# Finding the strain along [0001] under uniaxial stress that gives La2LuY3O9 (P3m1) the volume per atom we want

I searched for the strain along [0001] under uniaxial stress at which the volume per atom of La2LuY3O9 (P3m1) is 13.94 Å³, give or take 0.01 Å³, using PBEsol in CP2K 2026.2. The setup allows runs at -3.6, -2.4, -1.2 and 0 %, but not at any other setting.

At 0 %, the first result was 14.17 Å³. With the current value too high, and given that stretching a crystal usually gives it more volume, the sensible next step was -2.4 %. It produced 14.01 Å³.

Going by a straight line through the last two points, about -3.5 % should hit the target. The nearest setting, -3.6 %, gave 13.94 Å³. That was close enough, so the search ended after three runs.